**Finding a target elastic constant C12 among crystals of space group P3m1 that contain sulfur**

It is to be determined which of 12 crystals of space group P3m1 that contain sulfur reaches an elastic constant C12 of 46.35 GPa, with a tolerance of 0.90 GPa. The calculations are run one candidate at a time in the unnamed code, with PBE+D3(BJ). The volume per atom of each candidate, known from earlier calculations, is listed in the table below.

| candidate | volume per atom (Å³) |
|---|---|
| Zr2SeS3 | 22.441 |
| Ga4TeSe2S | 25.016 |
| Sn2TeSeS2 | 25.295 |
| GaIn3Se3S | 27.305 |
| TiSn3Se4S4 | 23.031 |
| MoSeS | 18.482 |
| Nb2W2Se7S | 20.166 |
| Mo4Te3Se4S | 20.969 |
| In2TeS | 30.564 |
| Zr4Te3Se3S2 | 25.275 |
| HfSnSe2S2 | 23.740 |
| ReWTeS3 | 18.611 |

For crystals of space group P3m1 that contain sulfur, earlier results indicate that the elastic constant C12 is mostly lower when the volume per atom is larger. This trend was applied when selecting candidates. First, ReWTeS3 is tried, giving 38.96 GPa. Since the value is too low, a smaller volume per atom is looked for. MoSeS (18.482 Å³) is chosen and gives 46.63 GPa. The search is complete at this point. The crystal sought is this one, found after two runs.